Among 9 crystals of space group P6_3/mmc, one with a mean nearest-neighbour distance of 2.1678 Å, within 0.0080 Å, was sought. Each candidate was calculated in turn with BLYP in Quantum ESPRESSO 7.5. Known values of the mean atomic mass for the candidates were as follows:

```
candidate  mean atomic mass (u)
VC                           31
TaMoN2                       76
TaC                          96
NbC                          52
YCuO2                        46
TiMoN2                       43
V2GeC                        47
NbMoN2                       54
AlC                          19
```

For crystals of space group P6_3/mmc, a higher mean atomic mass had mostly gone with a larger mean nearest-neighbour distance in earlier results, and this was used to decide which candidate to try.

The calculation for AlC, taken first, gave 2.0227 Å. Since the value fell short of the target, NbC, with its higher mean atomic mass of 52 u, was taken next, giving 2.1670 Å. This crystal met the target within the tolerance, so the search ended here.